At what share of Se replaced by Te does the volume per atom of Pb2SeS (R-3m) reach 27.00 Å³, to within 0.10 Å³? We answer this with calculations using PBEsol in VASP. Only the settings 0, 25, 50, 75 and 100 % can be computed. Intermediate values are not available.

A first calculation at 50 % yields 28.23 Å³.

Since the result is too high and its trend is not yet known, a second calculation is carried out at 0 %, giving 27.05 Å³. This is within the tolerance, so the search stops here.